Which of 14 crystals of three elements has a transverse speed of sound of 3.753 km/s, within 0.090 km/s? To find out, the transverse speed of sound is calculated with PET-OMat-S in UPET for one candidate at a time. As a starting point, earlier calculations supply the mean nearest-neighbour distance of each candidate, summarised below.

| candidate | structure | mean nearest-neighbour distance (Å) |
|---|---|---|
| Nb2Cu3Ag | R-3m | 2.644 |
| Al6Sb5P | Pmm2 | 2.592 |
| AlB4P5 | Cm | 2.013 |
| Al2AsP | Cm | 2.409 |
| VSiGe | F222 | 2.521 |
| GeSn2S3 | P-3m1 | 2.835 |
| HfNbN2 | P-6 | 2.145 |
| AlCoAg2 | P3m1 | 2.590 |
| WMoN2 | I4mm | 2.087 |
| ScMn2S3 | Immm | 2.577 |
| MgNiF4 | Cmmm | 2.017 |
| In2Ni3Sn2 | C2/m | 2.618 |
| PdBiSb | P-1 | 2.809 |
| NbCoSi2 | Pmmm | 2.579 |

We know from earlier results that, within crystals of three elements, a larger mean nearest-neighbour distance usually comes with a lower transverse speed of sound, and we let this guide the choice.

1. The search opens with NbCoSi2, which gives 2.770 km/s.
2. Since the value is too low, we choose Al2AsP, which has a smaller mean nearest-neighbour distance of 2.409 Å. The calculation yields 3.776 km/s.

This is close enough to the target of 3.753 km/s, so this is the crystal we set out to find.